### Selection of a crystal with a specified bulk modulus from crystals of space group P-4m2

The question addressed was which of 10 crystals of space group P-4m2 attains a bulk modulus of 68.03 GPa, within 4.00 GPa. The bulk modulus was calculated successively for single candidates, using PBEsol with CP2K.

From earlier calculations, the following values of formation energy are available for the candidates.

```
candidate  formation energy (eV/atom)
SiGe3                            0.02
Al2SbAs                         -0.24
Ge2SnPb                          0.17
Zn2SeO                          -0.93
YGaN2                           -0.90
SiC3                             0.40
Cd2SeO                          -0.72
SiSn3                            0.12
Zr2SiGeS2                       -1.32
SiPb3                            0.42
```

Among crystals of space group P-4m2, a higher formation energy has mostly been found together with a lower bulk modulus in earlier results. The choice of the next candidate is guided by this. SiSn3 was calculated first, yielding a bulk modulus of 44.31 GPa. Since the last result was too low, a candidate with a lower formation energy was taken. For SiGe3 (0.02 eV/atom), 70.18 GPa was obtained. The target of 68.03 GPa is thus met within the tolerance, and the search is concluded after two runs.